**Maximum zone-centre phonon frequency without LO shift as a selection criterion for crystals that contain lanthanum**

The task is to find, among 10 crystals that contain lanthanum, one with a maximum zone-centre phonon frequency without LO shift of 569 cm⁻¹ to within 30 cm⁻¹. Candidates are calculated one by one with PBE in VASP. The table below lists the bulk modulus for each candidate, taken from earlier calculations.

```
candidate   structure  bulk modulus (GPa)
NaLaSO         P4/nmm                57.4
NaLaAsI        P4/mmm                38.4
La2Be3P4        P-6m2                66.5
LaZnPO         P4/nmm                73.1
LaScSb2O6         R3m                63.6
LaOF           P4/nmm               104.9
LiLaSn2O6       Fm-3m               153.2
La2SnPbO6         R-3                85.4
LaNbSi2O8       I-4m2               168.2
LaBi3      Cu3Au type                52.2
```

In earlier results for crystals that contain lanthanum, those with a higher bulk modulus have mostly shown a higher maximum zone-centre phonon frequency without LO shift. The search makes use of this.

For NaLaSO, the first candidate, the maximum zone-centre phonon frequency without LO shift comes out at 464 cm⁻¹.

The result falls short of the target. The next candidate is therefore LaZnPO, whose bulk modulus is higher at 73.1 GPa, and it yields 436 cm⁻¹.

LaZnPO does not follow the expected tendency: its result moves away from the target, so factors other than the bulk modulus play a part. With the result below the target, La2SnPbO6 follows, having a bulk modulus of 85.4 GPa, which is higher. Its result is 565 cm⁻¹.

La2SnPbO6 meets the target with 565 cm⁻¹, after three runs.